At which biaxial strain in the (0001) plane does the band gap of B6PN5 (R3) reach 4.52 eV, within 0.03 eV? Calculations with G0W0@PBEsol in VASP 6.6.1 answer this. All structures used here had first been relaxed with PBEsol. Calculations can be done at -3.6, -2.4, -1.2 and 0 % and at no other setting.

Starting at 0 %, the result is 4.86 eV. A value that is too high at the outermost setting leaves a single direction open. The search therefore continues with -1.2 % and obtains 4.71 eV. A straight line through the last two runs reaches the target at about -2.7 %. The nearest setting available is -2.4 %, which gives 4.53 eV. With this value the target of 4.52 eV is met, and no further run is needed.